# Search of crystals that contain manganese for a specified value of maximum atomic spin moment

Among 8 crystals that contain manganese, which one has a maximum atomic spin moment of 3.652 μB, to within 0.030 μB? Candidates are calculated one after the other with vdW-DF in SIESTA 5.4.2. The geometries were taken from an earlier relaxation carried out with PBEsol.

Earlier calculations provide the density of states near the Fermi level for every candidate, as summarised in the following table.

| candidate | DOS within 0.2 eV of the Fermi level (states/eV per atom) |
|---|---|
| MnNi3 (Cu3Au type) | 1.030 |
| MnFeNi6 (P4/mmm) | 0.715 |
| MnFePd6 (P4/mmm) | 0.677 |
| MnFeNi3Pd3 (Pmm2) | 0.694 |
| MnFeCo3Ni3 (P-4m2) | 1.115 |
| MnFeSeS (R3m) | 0.444 |
| MnFeCo3Ni3 (Pmm2) | 1.185 |
| MnInNiAu (F-43m) | 0.570 |

Previous calculations on crystals that contain manganese show a tendency for the maximum atomic spin moment to be smaller when the density of states near the Fermi level is higher. This tendency informs the choice of the next candidate. For MnFeNi6, the first crystal considered, the calculation gives 3.148 μB. The value lies below the target. The search therefore moves to MnFeSeS, whose density of states near the Fermi level of 0.444 states/eV per atom is lower, and obtains 3.661 μB. This is the crystal that was sought, and the search concludes here.